Sought is the biaxial strain in its plane at which MoS2 (single layer) has a minimum direct gap of 1.649 eV (within 0.020 eV). Calculations with r2SCAN in VASP are used for this. No settings other than -1.2, 0, +1.2 and +2.4 % are accessible for the runs.

First, 0 % is tried. This gives 1.774 eV. This lies above the target. To see which way to go, a second run is made at +2.4 %, which gives 1.516 eV. Linear estimation from the last two runs points to about +1.2 %, so +1.2 % is used as the nearest setting. This yields 1.639 eV. Since the tolerance is satisfied, the search stops at this point, after three runs.